To find an elastic constant C11 of 112.5 GPa, within 3.0 GPa, among 10 crystals that contain selenium, we evaluate the candidates one at a time with PET-OMat-S+D3(BJ) in UPET.

Earlier calculations supply the volume per atom for all candidates, and the table below lists them.

```
candidate    structure  volume per atom (Å³)
GeSeS             P3m1                 21.19
Mo4Te3Se4S        P3m1                 21.00
Mg3PbSe4         P-43m                 28.98
Ga3InSe4          P3m1                 25.60
SnSe2        CdI2 type                 25.72
YBiSe2S            R3m                 26.87
Ge3SeS5           P3m1                 20.24
Bi6TeSe5          P3m1                 29.96
MgZn3Be2Se6       P31m                 20.98
Ga4TeSe3          P3m1                 25.79
```

Among crystals that contain selenium, a larger volume per atom mostly goes with a lower elastic constant C11, as earlier results show. The search uses this to pick candidates.

The first candidate is Mg3PbSe4, and its elastic constant C11 is 49.6 GPa.

Since the value is too low, the search moves to Mo4Te3Se4S, whose volume per atom is smaller at 21.00 Å³. Its result is 160.2 GPa.

A straight line through the last two results puts the target at a volume per atom of about 24.44 Å³. Of the candidates left, Ga3InSe4 comes nearest with 25.60 Å³, and it gives 83.2 GPa.

The value lies below the target, and GeSeS, with a smaller volume per atom of 21.19 Å³, comes next. The calculation yields 112.5 GPa.

This matches the target of 112.5 GPa, and the search stops after four runs.